The aim is to find, among 12 point defects in crystals that contain sulfur, a crystal whose change in volume per atom is 1.2 % to within 0.1 %. Candidates are calculated one after another using PBE+D3(BJ) in VASP. Previous calculations give the following distances to the site's neighbours for the candidates.

```
candidate,crystal structure,defect,mean distance to neighbours (Å)
WMoSeS3,P3m1,16.7% P,2.428
WMo3S8,Pmm2,"I-doped, cell of 24 atoms",2.781
Al4SeS3,P3m1,"As-doped, cell of 32 atoms",2.484
ReSnSeS3,P3m1,"Al-doped, cell of 24 atoms",2.506
ReMo3Se2S6,Cm,16.7% Cl,2.723
NbSnS4,P-3m1,6.25% Sb,2.854
GaIn3Se3S,P3m1,"8.33% Sb, −1.5% biaxial strain in the (0001) plane",2.591
TiNbSn2S8,P3m1,"Bi-doped, cell of 36 atoms",2.679
W3Se2S4,P3m1,"Cl-doped, cell of 36 atoms",2.526
TaMoSe2S2,P-6m2,"Re-doped, cell of 24 atoms",2.414
WMoSe2S2,P3m1,"N-doped, cell of 36 atoms",2.001
ZrSn2Se2S4,P3m1,"Hf-doped, cell of 36 atoms",2.607
```

Among point defects in crystals that contain sulfur, a larger distance to the site's neighbours has in earlier results mostly gone together with a larger change in volume per atom. The search makes use of this tendency. The first candidate is Cl-doped W3Se2S4, with a change in volume per atom of 0.0 %. Being too low, the last result points to a larger distance to the site's neighbours. Bi-doped TiNbSn2S8, with 2.679 Å, is calculated next and gives 1.2 %. Since the value is sufficiently close to the target of 1.2 %, this is the crystal that was being looked for. The search required two runs.